This report tracks a search among 16 films with (100) faces for a minimum direct gap of 4.5 eV within 0.2 eV, using PBEsol in VASP, one candidate per run.

Earlier calculations give the following mean nearest-neighbour distance for the candidates:

\begin{tabular}{lrrr}
\hline
candidate & crystal structure & film & mean nearest-neighbour distance (Å) \\
\hline
YTaO4(100) & P2\_1 & 15.3 Å & 2.0117 \\
BaZrS3(100) & Pnma & 7.1 Å & 2.5541 \\
Al2Ga2In2Sb3As3(100) & – & 8 Å, Sb at the surface & 2.5180 \\
Ga3SbAs2(100) & C2 & 6.2 Å & 2.4806 \\
KCuS2(100) & Cmcm & 8.1 Å & 2.3990 \\
CdPb3Te4(100) & C2/m & 14.6 Å & 2.9801 \\
RbC2N3(100) & Pbcm & 8.6 Å & 1.4877 \\
Ga2AsN(100) & Pmn2\_1 & 5.4 Å & 2.0420 \\
AgAuTe(100) & Cmcm & 8.8 Å & 2.6699 \\
In5As2P3(100) & I-4m2 & 4.2 Å & 2.5130 \\
Al2Ga3As5(100) & I-4m2 & 4.0 Å & 2.3988 \\
SiO2(100) & I4\_1/amd & 5.3 Å & 1.6890 \\
Al2InSb3(100) & Imm2 & 8.9 Å & 2.6880 \\
In2SeS(100) & Pmn2\_1 & 4.0 Å & 2.5848 \\
Ga2InSb3(100) & I-4m2 & 8.9 Å & 2.6775 \\
BaSrZr2O6(100) & I-42m & 11.6 Å & 2.1383 \\
\hline
\end{tabular}

Earlier results show that for films with (100) faces the mean nearest-neighbour distance and the minimum direct gap mostly move in opposite directions: a larger mean nearest-neighbour distance, a smaller minimum direct gap. The choice follows this rule.

Starting with Ga3SbAs2(100), we obtain a minimum direct gap of 0.2 eV.

Too low. We move to a smaller mean nearest-neighbour distance and take RbC2N3(100) (1.4877 Å), which gives 4.5 eV.

This crystal is therefore the one looked for. Search complete after two runs.